Tuning the density of LiAlO2 (R-3m) by biaxial strain in the (0001) plane

We want the biaxial strain in the (0001) plane that brings the density of LiAlO2 (R-3m) to 3.354 g/cm³, give or take 0.008 g/cm³. Calculations with SevenNet-0, run in SevenNet, are used to find it. Runs can only be done at -1, 0, +1 and +2 %. Nothing in between is available.

Starting at 0 %, the result is 3.293 g/cm³.

-1 % was chosen next because stretching a crystal usually lowers its density and the last value was too low. It comes out at 3.350 g/cm³. This meets the target of 3.354 g/cm³ to within the tolerance, and the search ends.